The question is at which biaxial strain in the (001) plane the volume per atom of BaCaMg4As4 (P2/m) reaches 24.8 Å³, within 0.1 Å³. Calculations with PBEsol in SIESTA 5.4.2 answer it. Calculations are available only at -2.4, -1.6, -0.8 and 0 %, so the answer must be chosen from these settings.

A first calculation at -2.4 % yields 24.3 Å³. It is known that stretching a crystal usually gives it more volume. The present value is too low, so the search moves to -0.8 % and obtains 24.8 Å³. This meets the target of 24.8 Å³ within the tolerance, and no further runs are needed.